**Looking through crystals of space group R3m for a crystal of the right basal-plane lattice thermal conductivity at 300 K**

We want to find, among 13 crystals of space group R3m, one with a basal-plane lattice thermal conductivity at 300 K of 61 W/(m K) (within 1 W/(m K)). Each candidate is calculated in turn using PBEsol in the unnamed code. Here is the transverse speed of sound for each candidate, taken from earlier calculations:

| candidate | transverse speed of sound (km/s) |
|---|---|
| Al5Sb4As | 2.699 |
| Ga7Sb3As4 | 2.526 |
| AlGa4P5 | 3.683 |
| In7Sb3As4 | 1.983 |
| Ga4SbAs2P | 2.727 |
| Zn3CdSeS3 | 2.407 |
| AlGaIn2Sb4 | 2.105 |
| Al7Sb3As4 | 2.917 |
| Si3Ge11 | 3.333 |
| Ga7Sb2As2P3 | 2.864 |
| AlIn4As5 | 2.309 |
| Sc2GaIn2N5 | 3.965 |
| Cd5TeSeS3 | 1.710 |

To choose the next candidate, it helps that for crystals of space group R3m a higher transverse speed of sound has mostly gone with a higher basal-plane lattice thermal conductivity at 300 K in earlier results.

1. The first candidate is Al7Sb3As4, with a basal-plane lattice thermal conductivity at 300 K of 28 W/(m K).
2. That is too low, so the next candidate should have a higher transverse speed of sound: AlGa4P5, with 3.683 km/s. It gives 61 W/(m K).

This crystal matches the target within tolerance, which ends the search.